We look for a minimum optical phonon frequency of 125.7 cm⁻¹, within 5.0 cm⁻¹, among 12 crystals with the hcp structure. The candidates are calculated one after the other with MACE-MPA-0, run in MACE 0.3.16. For every candidate, the mean nearest-neighbour distance is already known from earlier calculations. Here they are.

```json
[
  {"candidate": "Al", "mean nearest-neighbour distance (Å)": 2.8302},
  {"candidate": "Na", "mean nearest-neighbour distance (Å)": 3.7197},
  {"candidate": "Hf", "mean nearest-neighbour distance (Å)": 3.1318},
  {"candidate": "Re", "mean nearest-neighbour distance (Å)": 2.7553},
  {"candidate": "Sn", "mean nearest-neighbour distance (Å)": 3.3697},
  {"candidate": "Fe", "mean nearest-neighbour distance (Å)": 2.4089},
  {"candidate": "Rh", "mean nearest-neighbour distance (Å)": 2.7065},
  {"candidate": "Ti", "mean nearest-neighbour distance (Å)": 2.8852},
  {"candidate": "Au", "mean nearest-neighbour distance (Å)": 2.9369},
  {"candidate": "Be", "mean nearest-neighbour distance (Å)": 2.1950},
  {"candidate": "Sc", "mean nearest-neighbour distance (Å)": 3.1920},
  {"candidate": "Mn", "mean nearest-neighbour distance (Å)": 2.4948}
]
```

We can make use of earlier results for crystals with the hcp structure. In those, the mean nearest-neighbour distance and the minimum optical phonon frequency mostly move in opposite directions, so a larger mean nearest-neighbour distance points to a lower minimum optical phonon frequency.

The first candidate is Mn, which gives 132.3 cm⁻¹. Too high. To bring the value down, we move to a larger mean nearest-neighbour distance. The next candidate is Rh with 2.7065 Å, and it gives 125.2 cm⁻¹. That value is near enough to the target, and we stop here with this crystal.